Which biaxial strain in the (11-20) plane gives TiSi4C5 (R3m) the wanted in-plane stress

For TiSi4C5 (R3m), the biaxial strain in the (11-20) plane is varied until the in-plane stress comes within 0.900 GPa of 9.183 GPa. All runs use MACE-MPA-0 in MACE. No setting other than -2.4, -1.2, +1.2 and +2.4 % is open for a run.

Starting at -1.2 % gives a value of -4.918 GPa. The last result was too low. The choice of the next setting follows from the fact that more stretching needs more tensile stress. That setting is +2.4 %. It yields 8.780 GPa. That is within the allowed distance from 9.183 GPa. The search is complete.